Searching crystals of space group Cmmm for a wanted maximum atomic spin moment

The task is to find which of 10 crystals of space group Cmmm has a maximum atomic spin moment of 1.73 μB, within 0.09 μB. For this, the maximum atomic spin moment of one candidate after another is calculated with LDA, using VASP 6.6.1. A different method, PBE, had been used to relax the crystal structures before these calculations were made.

Earlier calculations have provided the density of states near the Fermi level of all candidates. They are collected in the following table.

```
candidate  DOS within 0.2 eV of the Fermi level (states/eV per atom)
Fe3Co                                                           1.02
NbVS4                                                           0.73
NbVO4                                                           0.64
NbCrO4                                                          0.22
TaMn                                                            1.12
TiRuO4                                                          0.63
TiVO4                                                           0.51
TaMoO4                                                          0.72
TaVO4                                                           0.61
CrCuF4                                                          0.35
```

The choice of candidates can be guided by earlier results for crystals of space group Cmmm. In those, the maximum atomic spin moment was mostly smaller when the density of states near the Fermi level was higher.

To begin with, the maximum atomic spin moment of NbVO4 is calculated. It is 1.49 μB. The result lies below the target. For this reason TaVO4 is taken next, as its density of states near the Fermi level is lower (0.61 states/eV per atom). A value of 1.68 μB is obtained. This result lies within the tolerance, and the search among the crystals is stopped here after two runs.